Search over biaxial strain in the (001) plane for a given minimum direct gap in GaAlSb2 (Cm)

At which biaxial strain in the (001) plane does the minimum direct gap of GaAlSb2 (Cm) reach 0.53 eV, within 0.01 eV? This is answered with r2SCAN calculations in VASP. Before these calculations, all structures were relaxed with LDA. Calculations can be carried out only at the following settings: 0, +0.8, +1.6 and +2.4 %.

A first run at 0 % yields 0.69 eV. With the first run at the end of the available range and its result too high, all remaining candidates lie on one side. +0.8 % is tried next and gives 0.61 eV. The last two runs, joined by a straight line, put the target near +1.60 %. +1.6 % is the closest available setting and gives 0.53 eV. This is within the tolerance of the target, and the search ends.